## Finding the biaxial strain in the (001) plane at which RbCaInP2 (P-4m2) reaches a target band gap

For RbCaInP2 (P-4m2), which biaxial strain in the (001) plane brings the band gap to 0.57 eV? We accept a result within 0.01 eV. Calculations are done with LDA, using Elk 10.4.9. Before these calculations, the structures had been relaxed with PBEsol. Only -2.4, -1.2, 0, +1.2 and +2.4 % can be used as settings.

First run: -2.4 %. Result: 0.78 eV.
The first run used the setting at one end of the range, and its value came out too high. Only settings on one side remain, so -1.2 % is next. It gives 0.73 eV.
From the last two runs, a linear estimate gives about +2.6 %. The closest setting we can use is +2.4 %. This gives 0.57 eV.
Close enough. The search stops after three runs.